### Search among crystals of three elements for a given elastic constant C13

Target elastic constant C13: 41 GPa, within 4 GPa. Candidates: 12 crystals of three elements. Calculated one by one, PBEsol, VASP. Known from earlier runs: the volume per atom of each candidate. See the table.

```
candidate          volume per atom (Å³)
CsInS2 (R-3m)                    26.292
ZrSiS4 (I4_1/amd)                20.778
GaInO3 (R3c)                     11.062
NbAl2Ir (P4/mmm)                 15.040
Ga5Sb4As (I-4)                   27.259
Zn3TeS2 (P3m1)                   21.993
MgCdO2 (P4/mmm)                  11.591
LuTaO4 (I-4m2)                   13.968
CdSnS2 (R-3m)                    21.793
AlBO3 (R-3c)                      7.942
Zr2N2O (I4/mmm)                  17.561
Nb2CuRu (P4/mmm)                 15.136
```

For crystals of three elements, a larger volume per atom mostly goes with a lower elastic constant C13. That is from earlier results. We use it to pick the next candidate. Run 1 is CsInS2. Its elastic constant C13 comes out at 28 GPa. Under target, so smaller volume per atom next. Candidate Zn3TeS2, volume per atom 21.993 Å³. Result: 39 GPa. This is the crystal we were looking for. The search ends.